**A wanted longitudinal speed of sound among crystals of space group Cm**

Which of these 10 crystals of space group Cm has a longitudinal speed of sound of 3.81 km/s, within 0.10 km/s? I calculate the longitudinal speed of sound one candidate at a time, with PBEsol in the unnamed plane-wave code.

The mean nearest-neighbour distance of every candidate is already known from earlier calculations. I list them here.

| candidate | mean nearest-neighbour distance (Å) |
|---|---|
| Ga3InSb2P2 | 2.46 |
| MgZn3Se4 | 2.45 |
| LuY2ScO6 | 2.12 |
| TaAl2SbO8 | 1.86 |
| K4Se5S | 2.69 |
| Cu4SiGeTe6 | 2.53 |
| CdCu2SnSeS3 | 2.34 |
| Sc2GeSnO7 | 1.88 |
| Na2LiTaSe3S | 2.48 |
| TaAgPt3 | 2.74 |

For crystals of space group Cm, I know from earlier results that the longitudinal speed of sound is mostly lower when the mean nearest-neighbour distance is larger. I pick candidates accordingly.

Sc2GeSnO7 comes first. It gives 6.30 km/s. Too high. Moving to a larger mean nearest-neighbour distance, the next choice is MgZn3Se4 (2.45 Å), which yields 4.34 km/s. Linear estimate: the target lies near a mean nearest-neighbour distance of 2.60 Å. The closest remaining candidate is Cu4SiGeTe6 (2.53 Å), which gives 3.92 km/s. The result is above the target, so the next pick has a larger mean nearest-neighbour distance. That is K4Se5S, with 2.69 Å, and it gives 3.09 km/s. I made four runs in total and found nothing. Judging by those results and the search rule, the wanted mean nearest-neighbour distance lies between 2.53 Å and 2.69 Å. I have no untried candidate there. The closest I got was 3.92 km/s, for Cu4SiGeTe6.